This entry determines the biaxial strain in the (0001) plane at which Al2SbAs (P3m1) attains a minimum direct gap of 0.46 eV, within a tolerance of 0.01 eV. The calculations use PBE+D2 and were run in Quantum ESPRESSO. These calculations start from structures that had been relaxed with PBEsol. It should be understood that results can be obtained solely at -3, -2, -1 and 0 %.

The first run, at 0 %, gives 0.32 eV. The next run uses -1 % and gives 0.38 eV. It was chosen because the first run, at a setting at one end of the range, had given a value that was too low, which left only settings on one side. On a linear estimate from the preceding two runs, the target should be met near -2.3 %. The next run is at -2 %, the nearest setting available, and gives 0.43 eV. According to a straight line through the last two points, the target lies at about -2.6 %. Of the available settings, -3 % is nearest. It yields 0.46 eV. The deviation from the target is within the tolerance, and the search ends here.